## Locating the biaxial strain in the (001) plane at which TiAl (P4/mmm) reaches the wanted strain normal to the plane

At which biaxial strain in the (001) plane does the strain normal to the plane of TiAl (P4/mmm) come to -1.604 %, within 0.300 %? We answer this with PBEsol runs in the unnamed plane-wave code. The only settings we can calculate are -3, -1.5, +1.5 and +3 %.

First run at -1.5 %: 1.687 %.

The current value is too high. Because a crystal that is stretched in a plane usually gets thinner across it, the search continues with +1.5 % and gets -1.742 %.

That is within the tolerance. The search takes two runs in total.

An interpolation between the runs puts an exact -1.604 % near +1.38 %.